This search looked among 13 crystals that contain indium for one with a band gap of 0.803 eV, within 0.060 eV, calculating one candidate after another with revPBE in FLEUR MaX-R8.1. These calculations used structures relaxed previously with PBEsol. The mean atomic mass of each candidate was already known and is listed below.

```
candidate	structure	mean atomic mass (u)
GaInSb2	R3m	107
YSc2InN4	R3m	44
Al2InAsP2	I-4m2	51
In2AgAuSn6	C2	125
Al3InN4	P3m1	31
Al2Ga3InP6	P-4m2	47
ScAl2InO6	R3	31
InCuO2	R-3m	53
YSc2InN4	I-4m2	44
Ga2In2SbAsP2	P3m1	78
AlInAsP	P3m1	62
AlInSbAs	Pmm2	85
In2CuAu4Sn	Pmm2	150
```

The choice was guided by earlier results for crystals that contain indium, in which a higher mean atomic mass mostly went with a smaller band gap. The search began with Al3InN4, which gave 1.481 eV. The result was too high. Next came InCuO2, with a higher mean atomic mass of 53 u, which gave 0.421 eV. Since the value fell short of the target, YSc2InN4 (R3m), with its lower mean atomic mass of 44 u, was taken next, giving 0.798 eV. The crystal sought had been found, after three runs.